The volume per atom of Sc2AlInN4 (P2/m) should come to 10.60 Å³ (tolerance 0.04 Å³). The share of In replaced by Ga is varied, and each setting is calculated with PBEsol in VASP 6.6.1. The available settings are 0, 33.3, 66.7 and 100 %, and no others can be run.

First run at 66.7 %: 10.33 Å³.
Since the value is too low and the trend is unknown, a test run follows at 100 %: 10.04 Å³.
Drawing a straight line through the two latest results points to roughly 36 %. At 33.3 %, the nearest setting, the value is 10.61 Å³.
That is within the tolerance of the target, so the search stops here.